Search among crystals that contain copper for a specified transverse speed of sound

We sought, among 10 crystals that contain copper, a crystal with a transverse speed of sound of 1.3 km/s, within 0.1 km/s. The transverse speed of sound was calculated for one candidate at a time with SevenNet-0 in SevenNet 0.13.0. For all candidates, the mean atomic mass is available beforehand, as listed below.

```
candidate       structure  mean atomic mass (u)
MnCuTe2              R-3m                    93
Sc2Al3InCu3O12         Cm                    32
MgCuO3                R-3                    27
Cu2AgRu              P3m1                    84
InNiCuAg             Pmmm                    86
CoNiCu               P3m1                    60
CuScO2               R-3m                    35
Co3Cu3Sn2            Pmm2                    76
In8Cu5Au3           P-3m1                   114
Mn2CuO3            I4/mmm                    37
```

Among crystals that contain copper, a higher mean atomic mass has in earlier results mostly gone with a lower transverse speed of sound. The selection of candidates was guided accordingly. Starting with Sc2Al3InCu3O12, the calculated transverse speed of sound is 2.8 km/s. The value lies above the target. The next candidate, MnCuTe2, has a higher mean atomic mass of 93 u and yields 1.9 km/s. As the result exceeds the target, we turned to In8Cu5Au3, whose mean atomic mass is higher (114 u). The calculated value is 1.3 km/s. This is the crystal sought, identified after three runs.